Which strain along [100] under uniaxial stress gives BaPbO3 (Imma) the volume per atom we want?

Using PBEsol in VASP, I look for the strain along [100] under uniaxial stress at which the volume per atom of BaPbO3 (Imma) equals 15.647 Å³, within 0.006 Å³. For this exercise, runs are possible at -0.5, 0, +0.5 and +1 % only.

The first calculation is at 0 %. It gives 15.682 Å³. The current result is too high. I use the fact that stretching a crystal usually gives it more volume to choose the side, and run -0.5 %. The result is 15.644 Å³. The result lies within the tolerance, so I am done after two runs. By interpolation between runs, the setting for exactly 15.647 Å³ is about -0.461 %.